### Screening crystals of space group P6_3/mmc for a target Young's modulus

This search covers 10 crystals of space group P6_3/mmc. The target is a Young's modulus of 53.03 GPa, with a tolerance of 2.00 GPa, and I calculate the candidates singly with r2SCAN+D3(BJ) in VASP.

Here are the known values of the volume per atom for the candidates, taken from earlier calculations.

| candidate | volume per atom (Å³) |
|---|---|
| TiSe2 | 22.1 |
| HfTe2 | 30.9 |
| NbTe2 | 27.1 |
| RuSe2 | 20.3 |
| CdSe | 27.1 |
| WSe2 | 20.5 |
| InTe | 36.1 |
| RuS2 | 17.7 |
| MoSe2 | 20.5 |
| TiTe2 | 27.8 |

Among crystals of space group P6_3/mmc, earlier results show that a larger volume per atom mostly goes with a lower Young's modulus. I let this guide which candidate to try.

1. Starting with InTe, I get 32.41 GPa for the Young's modulus.
2. Since the result is too low, I moved to TiTe2, whose volume per atom is smaller at 27.8 Å³. The result is 44.75 GPa.
3. A straight line through the last two results puts the target at a volume per atom of about 22.2 Å³. Of the remaining candidates, TiSe2 comes nearest (22.1 Å³), and it gives 52.77 GPa.

With this result, I have found the crystal I was looking for, after three runs.